Looking through sheets that contain selenium to match a required electron affinity

This search looked for a crystal among 12 sheets that contain selenium with an electron affinity of 5.301 eV, within 0.060 eV. The electron affinity was computed one candidate at a time, with PBEsol in GPAW 26.7.0. Before these calculations, all structures had been relaxed with PBE.

The following table gives the band gap of the candidates, which had been calculated earlier.

| candidate | band gap (eV) |
|---|---|
| Bi2Sb2Te3SeS2 | 0.6 |
| Ge6Pb2Se5S3 | 0.9 |
| MnBiSbSe4 | 0.3 |
| Sn2SeS3 | 1.2 |
| Al3Se2S | 1.9 |
| Ga3Se2S | 1.9 |
| Hf4Se5S3 | 0.6 |
| Ti3Se5S | 0.5 |
| In3Se2S | 1.4 |
| Hf3TiSe8 | 0.2 |
| As2Se2S | 2.0 |
| BiSb3Te4Se2 | 0.6 |

Among sheets that contain selenium, a larger band gap had mostly come with a smaller electron affinity in earlier results, so this trend was followed when picking candidates.

1. I started with Bi2Sb2Te3SeS2, which gave 4.697 eV.
2. Because the result was too low, the search turned to a smaller band gap. MnBiSbSe4, with a band gap of 0.3 eV, gave 4.772 eV.
3. This was too low, so a crystal with a smaller band gap was chosen next: Hf3TiSe8, whose band gap was 0.2 eV. It gave 5.317 eV.

This matched the target of 5.301 eV, and the search was stopped.